CdZnS2 (P3m1): determination of the biaxial strain in the (10-10) plane required for a specified strain normal to the plane

The aim is to establish, by PET-OMat-S calculations in UPET, the biaxial strain in the (10-10) plane at which the strain normal to the plane of CdZnS2 (P3m1) equals -0.98 % to within 0.20 %. Runs are limited to -2.4, -1.2, +1.2 and +2.4 %, and no intermediate settings are available.

The first run, at +2.4 %, gives -2.12 %. It is known that a crystal that is stretched in a plane usually gets thinner across it. As the present value is too low, the next run uses -1.2 %, which returns 1.16 %. On a linear estimate the target lies at roughly +1.1 %, so the next run was at +1.2 %. It gives -1.08 %. That lies within tolerance, and no further runs are needed.